Our question is which of 12 sheets that contain selenium has an ionisation energy of 5.900 eV, allowing a tolerance of 0.050 eV. We calculate the ionisation energy with HSE06+D3(BJ) in VASP, one candidate after another. The structures used here were not relaxed with the same method but had been relaxed beforehand with PBE+D3(BJ). We can draw on earlier calculations here, since they give the band gap of every candidate. The table that follows summarizes them.

```
candidate          form  band gap (eV)
GeAsSe         3 layers          2.353
GaInSe2        2 layers          1.796
InSe           3 layers          1.522
Bi2Se2S    single layer          1.554
GeSn2Se6       2 layers          0.869
Sb4Se3S3       2 layers          1.480
As2Se3     single layer          1.233
GaSe           2 layers          2.374
Sb2Se3         2 layers          1.213
SnSeS      single layer          1.653
Sb2Te2Se       2 layers          0.603
Al2SeS     single layer          2.873
```

We can let earlier results guide the search. Among sheets that contain selenium, those with a larger band gap have mostly also shown a higher ionisation energy. The first candidate is Al2SeS, and the calculation gives an ionisation energy of 6.609 eV. To bring the value down toward the target, we pick a crystal with a smaller band gap, namely GaInSe2 with 1.796 eV. It yields 6.068 eV. From a linear estimate based on the last two results, the target lies at a band gap of about 1.462 eV. Among those left, Sb4Se3S3 is nearest (1.480 eV) and gives 5.476 eV. A linear estimate from the last two results gives a band gap of about 1.706 eV. The closest remaining candidate is SnSeS, at 1.653 eV. The result is 6.678 eV. Estimate by straight line: band gap ≈ 1.541 eV. Next Bi2Se2S (1.554 eV): 6.418 eV. Since the result is too high, the next candidate should have a smaller band gap. InSe, at 1.522 eV, gives 5.878 eV. This crystal therefore meets the target of 5.900 eV within the tolerance, and the search stops after six runs.